Which of these 8 films that contain gallium has an ionisation energy of 5.18 eV, give or take 0.03 eV? One candidate at a time, HSE06 calculations in VASP answer that. Structures came from an earlier relaxation with r2SCAN. For each candidate, the band gap is available from earlier calculations:

| candidate | crystal structure | film | band gap (eV) |
|---|---|---|---|
| Al2Ga3Sb5(100) | Imm2 | 4.3 Å | 1.80 |
| Ga2InSbAs2(100) | Imm2 | 4.2 Å | 2.00 |
| Ga2AgAsSe2(100) | I-4m2 | 8.0 Å | 0.41 |
| GaIn3Sb2As2(010) | Cm | 11.0 Å | 1.09 |
| ScAl2GaO6(10-10) | P-3m1 | 8.2 Å | 4.07 |
| Al2GaSb3(11-20) | P3m1 | 4.3 Å | 1.99 |
| GaInP2(11-20) | P3m1 | 8.0 Å | 2.41 |
| Al3Ga2As5(11-20) | R3m | 8.0 Å | 1.77 |

The choice is guided by a trend seen in earlier results for films that contain gallium: a larger band gap mostly goes with a higher ionisation energy. I began with Ga2AgAsSe2(100) and got an ionisation energy of 4.79 eV. Too low. Moving to a larger band gap, the next candidate is GaIn3Sb2As2(010) at 1.09 eV, giving 5.07 eV. The last two results, joined by a straight line, reach the target at a band gap of about 1.36 eV. So next is Al3Ga2As5(11-20), with 1.77 eV, giving 5.65 eV. So the search ends without a match. Going by the results so far and the rule that guided the search, the crystal we want should have a band gap between 1.09 eV and 1.77 eV, but none of the untried candidates lies in that window. The closest I got was GaIn3Sb2As2(010), at 5.07 eV.